**Search over share of Sn replaced by Ge for a set volume per atom in HfNiSn (half-Heusler)**

Question: which share of Sn replaced by Ge brings the volume per atom of HfNiSn (half-Heusler) to 17.260 Å³, within 0.100 Å³? Method: PET-OMAD-S in UPET. The choice of setting is limited to 0, 25, 50, 75 and 100 %.

Starting at 25 % gives a value of 17.839 Å³. Too high. A single run cannot show the direction, so 50 % is tried next. It gives 17.310 Å³. The search ends here, after two runs. The result is within the tolerance.